Selection from crystals that contain lead by minimum direct gap

Using r2SCAN+rVV10 in VASP, we calculate the minimum direct gap of 10 crystals that contain lead in sequence until one reaches 0.53 eV within 0.08 eV. Prior relaxation of the structures used rev-vdW-DF2. Each candidate's mean atomic mass, known in advance, is given in the table.

| candidate | mean atomic mass (u) |
|---|---|
| PbO (Pbcm) | 112 |
| Pb4Se3S (Pmm2) | 137 |
| GeSnPb2S4 (Pm) | 92 |
| GePbI2F2 (R-3m) | 95 |
| Pb3SeO6 (P2_1/m) | 80 |
| SnPb3Te2Se2 (Pm) | 144 |
| TaAlPb2O6 (P4/mmm) | 72 |
| TiPbSO2 (Pmm2) | 64 |
| Pb8Se7S (Amm2) | 140 |
| PbSe (Cmcm) | 143 |

Among crystals that contain lead, previous calculations indicate that those with a higher mean atomic mass tend to have a smaller minimum direct gap. The search uses this trend.

Starting with GePbI2F2, we obtain a minimum direct gap of 2.29 eV.

Since the value lies above the target, we choose SnPb3Te2Se2, a crystal with a higher mean atomic mass (144 u). It returns 0.46 eV.

After two runs, this crystal is identified as the one sought.